At which strain along [0001] under uniaxial stress does the volume per atom of AlGa4Sb5 (R3m) attain 29.165 Å³, within a tolerance of 0.020 Å³? This question is addressed by PET-MAD-S 1.6 calculations in UPET. In the present work, only the settings -0.75, 0, +0.75 and +1.5 % were accessible to calculation.

At 0 %, the first result is 29.029 Å³. The value obtained so far is too low. Since stretching a crystal usually gives it more volume, the next run used +1.5 %, which gave 29.303 Å³. A straight line through the last two runs reaches the target at approximately +0.74 %. The nearest available setting, +0.75 %, gives 29.169 Å³. The result agrees with the target of 29.165 Å³ within the tolerance, which concludes the search.